The task is to identify, from 11 films with (001) faces that contain boron, a crystal whose surface energy equals 3.303 J/m² within 0.070 J/m². I proceed candidate by candidate, calculating the surface energy with SevenNet-0 in SevenNet.

Earlier calculations provide the mean nearest-neighbour distance of every candidate, and I collect them here.

```json
[
  {"candidate": "CoWB(001)", "crystal structure": "Pnma", "film": "13.1 Å", "mean nearest-neighbour distance (Å)": 2.16},
  {"candidate": "NiB(001)", "crystal structure": "Cmcm", "film": "10.4 Å", "mean nearest-neighbour distance (Å)": 1.90},
  {"candidate": "ScBN2(001)", "crystal structure": "C2/m", "film": "14.6 Å", "mean nearest-neighbour distance (Å)": 1.63},
  {"candidate": "Mg2MnB6(001)", "crystal structure": "C2/m", "film": "12.3 Å", "mean nearest-neighbour distance (Å)": 1.89},
  {"candidate": "GdB12(001)", "crystal structure": "Fm-3m", "film": "11.2 Å", "mean nearest-neighbour distance (Å)": 1.75},
  {"candidate": "ThB12(001)", "crystal structure": "Fm-3m", "film": "3.8 Å", "mean nearest-neighbour distance (Å)": 1.74},
  {"candidate": "MnB(001)", "crystal structure": "Pnma", "film": "6.2 Å", "mean nearest-neighbour distance (Å)": 1.95},
  {"candidate": "FeB(001)", "crystal structure": "Pnma", "film": "6.0 Å", "mean nearest-neighbour distance (Å)": 1.91},
  {"candidate": "VB(001)", "crystal structure": "Cmcm", "film": "8.9 Å", "mean nearest-neighbour distance (Å)": 2.00},
  {"candidate": "CoB(001)", "crystal structure": "Pnma", "film": "5.8 Å", "mean nearest-neighbour distance (Å)": 1.93},
  {"candidate": "Fe2MoB4(001)", "crystal structure": "Immm", "film": "12.5 Å", "mean nearest-neighbour distance (Å)": 1.95}
]
```

In earlier results for films with (001) faces that contain boron, the mean nearest-neighbour distance and the surface energy have mostly risen together, a larger mean nearest-neighbour distance going with a higher surface energy. I follow this trend in picking the next candidate. I began with NiB(001), for which the surface energy comes out as 1.891 J/m². Since the value falls short of the target, the next candidate should have a larger mean nearest-neighbour distance. I chose CoWB(001) (2.16 Å) and obtained 3.695 J/m². This is too high, so I turned to a crystal with a smaller mean nearest-neighbour distance: MnB(001), whose mean nearest-neighbour distance is 1.95 Å. It gives 2.698 J/m². This is too low, so I turned to a crystal with a larger mean nearest-neighbour distance: VB(001), whose mean nearest-neighbour distance is 2.00 Å. It gives 3.287 J/m². This is the crystal I was looking for, so the search ends here, after four runs.